Using PBEsol in ABINIT, we search for the pressure at which Li2Te (antifluorite) has a minimum optical phonon frequency of 318.62 cm⁻¹, to within 3.00 cm⁻¹. Calculations are available only at 0, 1.5, 3 and 4.5 GPa.

The first run, at 3 GPa, gives 302.09 cm⁻¹. Since the result falls short of the target and the direction of change is not yet known, a second run follows at 4.5 GPa, yielding 319.25 cm⁻¹. The search ends at 4.5 GPa, where the result, 319.25 cm⁻¹, agrees with 318.62 cm⁻¹ within the tolerance. By interpolating between the runs, we estimate that exactly 318.62 cm⁻¹ corresponds to about 4.44 GPa.